Among 14 crystals of four elements, I look for one with a mean nearest-neighbour distance of 2.82 Å, within 0.04 Å, calculating one candidate at a time with r2SCAN in GPAW. The mean atomic mass is known for all candidates, as listed below.

```
candidate,mean atomic mass (u)
YMg2PC (P4mm),36
Ti2Mo2Si5Ge3 (Amm2),54
BaSrZr2O6 (Imm2),50
SrPbPBr (Pmm2),101
AlInAuAs3 (Cm),94
YGa3B4O12 (R32),27
SiGePb2O8 (I-4),54
CdCu2SnTe4 (I-42m),109
Ge2Sb2Te4Se (Cm),109
Ge2Sn4Te3Se3 (P2/m),103
La2TiCoO6 (Fm-3m),48
Ga3InSb2As2 (Amm2),90
LaScTa2O8 (I-4),56
CaTiMoO6 (P312),31
```

Earlier results for crystals of four elements show that those with a higher mean atomic mass mostly have a larger mean nearest-neighbour distance, and I use that to guide the choice. My first calculation is for La2TiCoO6 and gives 2.10 Å. Too low, so I move to a higher mean atomic mass. SrPbPBr has 101 u and comes out at 2.82 Å. This lies within the tolerance, so the search ends with this crystal after two runs.